At which share of Se replaced by Te does the lattice parameter c of ZnCdSe2 (R3m) reach 21.924 Å, within 0.070 Å? Calculations with PET-OMAD-S in UPET answer this. Runs could be performed at 0, 25, 50, 75 and 100 % and at no other settings.

The search begins at 25 %, which gives 20.725 Å. The value falls short of the target, and with only one run the direction is unknown. A second run at 50 % gives 21.032 Å. The last step went the right way but not far enough, so the next run is at 75 %, further on. It gives 21.455 Å. The direction was right, the distance not. At 100 %, further along, the value is 21.876 Å. Since this is within the tolerance of the target value, the search was complete after four runs.